At which share of Ga replaced by Al does the lattice parameter a of GaAs (zinc blende) come to 5.727 Å, within 0.001 Å? This is determined by calculations with MACE-MPA-0 in MACE. No settings other than 0, 25, 50, 75 and 100 % can be run.

A first run at 100 % gives a value of 5.718 Å. Setting 75 % was chosen next. The first run, at the end of the available range, had given a value below the target, which leaves only settings on one side. The run with 75 % gives 5.727 Å. That meets the target of 5.727 Å within the set tolerance, so no further runs are needed.